### Screening single layers by electron affinity

We look for a crystal among 9 single layers with an electron affinity of 4.55 eV. A result within 0.05 eV counts. Each candidate is calculated on its own with optB88-vdW in CP2K 2026.2.

The table below lists the band gap of each candidate. These values come from earlier calculations.

| candidate | band gap (eV) |
|---|---|
| W3Se4S2 | 1.6 |
| HfSe2 | 0.7 |
| HfTiS4 | 0.5 |
| PbBr2 | 3.0 |
| BiSb3Te6 | 0.8 |
| WMoO4 | 1.1 |
| ZrIN | 0.8 |
| ZrHf4TiS12 | 0.9 |
| Bi5SbTe9 | 0.9 |

I used a trend from earlier results for single layers. In these, a larger band gap mostly comes with a smaller electron affinity.

The search begins with WMoO4. Its electron affinity is 5.78 eV. The result is above the target. The next candidate should have a larger band gap. We choose PbBr2, at 3.0 eV. It gives 4.51 eV. This is within the tolerance of the target. So this is the crystal we were looking for.